**Finding the strain along a shortest lattice vector under uniaxial stress that gives WMoTe4 (single layer) the work function we want**

We want the strain along a shortest lattice vector under uniaxial stress at which the work function of WMoTe4 (single layer) reaches 4.66 eV, within 0.02 eV, and we find it with PBEsol calculations in SIESTA 5.4.2. Here the calculations cover -2, -1, 0, +1 and +2 % and no other settings.

At 0 %, our first calculation gives 4.56 eV. We're below the target, but with a single run we can't tell which direction helps. So we run at +1 % and get 4.63 eV. The value moves toward the target without reaching it. We step further to +2 % and get 4.71 eV. The target of 4.66 eV falls between the results for +1 % and +2 %, two neighbouring settings, but neither result lands within the tolerance. The closer one is +1 %, at 4.63 eV. If we draw a straight line between the two results, it reaches 4.66 eV at about +1.4 %.

Below, the runs appear in the order we made them, each one as described above.

| strain (%) | work function (eV) |
|---|---|
| 0 | 4.56 |
| 1 | 4.63 |
| 2 | 4.71 |